We search for the biaxial strain in the (0001) plane that brings the static permittivity of Li3N (P6/mmm) to 10.62, within 0.05, using r2SCAN calculations in the unnamed code. Calculations are available only at -1, 0, +1 and +2 %.

At 0 %, the first run yields 9.88.

This is too low, and one run does not show which way to go. A second run at +2 % gives 10.61.

This is within tolerance of the target, 10.62, and the search ends after two runs.